We wanted to find the shear strain between [0001] and [1-100] at which Ga7AsP6 (R3m) had a mean nearest-neighbour distance of 2.3806 Å, give or take 0.0007 Å. For that we ran PBE in VASP. Only the settings 0, +2.25, +4.5 and +6.75 % are admissible for the calculations.

We started at 0 % and got 2.3880 Å. That first run, at the outermost setting, gave a value that was too high. Nothing lay past it, so we went the other way to +2.25 %, and the result was 2.3868 Å. The direction was right but the step was too short. The next run, further on at +6.75 %, gave 2.3742 Å. A straight line through the last two runs reached the target at about +4.5 %. The nearest setting available was +4.5 %, and it gave 2.3804 Å. This was close enough to 2.3806 Å, so no further runs were needed.